PBE calculations in VASP, one candidate at a time, seek a change in volume per atom of -3.810 % (within 0.200 %) among 14 point defects in crystals that contain arsenic. The distance to the site's neighbours of each candidate is known from earlier calculations:

| candidate | crystal structure | defect | mean distance to neighbours (Å) |
|---|---|---|---|
| VInCd2As4 | I-4 | Au-doped, cell of 32 atoms | 2.5796 |
| AlGaSbAs | Pmm2 | Sn-doped, −3% biaxial strain in the (001) plane, cell of 32 atoms | 2.6178 |
| Al5As4P | Imm2 | Ge-doped, cell of 30 atoms | 2.4667 |
| Al2In2SbAs2P | Pmm2 | 12.5% Se | 2.6969 |
| CaNi2As2 | I4/mmm | Si-doped, cell of 25 atoms | 2.3153 |
| ScAlAs2 | R-3m | Ge-doped, cell of 28 atoms | 2.7463 |
| AlIn2Sb2As | Imm2 | Ge-doped, −4.5% biaxial strain in the (001) plane, cell of 30 atoms | 2.6379 |
| In2AsN | P3m1 | 12.5% Cd | 2.1891 |
| Nb4AsP3 | C2 | 25% Hf | 2.6205 |
| GaAlAs2 | P3m1 | C-doped, cell of 36 atoms | 2.0192 |
| Al2In3AsP4 | Cm | Cd-doped, cell of 30 atoms | 2.5723 |
| BaCo2As2 | I4/mmm | 25% Zn | 2.4866 |
| Al2Ga2AsN3 | P3m1 | Cd-doped, cell of 32 atoms | 2.2300 |
| Ga3SbAs2 | P3m1 | 8.33% Pb | 2.8188 |

In earlier results for point defects in crystals that contain arsenic, the change in volume per atom is mostly larger where the distance to the site's neighbours is larger. Candidates are chosen accordingly. Starting with Au-doped VInCd2As4 gives -0.943 %. To bring the value down, Si-doped CaNi2As2 with a smaller distance to the site's neighbours (2.3153 Å) is calculated next: -0.914 %. The result for Si-doped CaNi2As2 moved away from the target, against the rule of thumb, so distance to the site's neighbours is not all that counts. The search goes on. To bring the value down, C-doped GaAlAs2 with a smaller distance to the site's neighbours (2.0192 Å) is calculated next: -3.731 %. With the result inside the tolerance of the target, this crystal is the one sought. The search took three runs.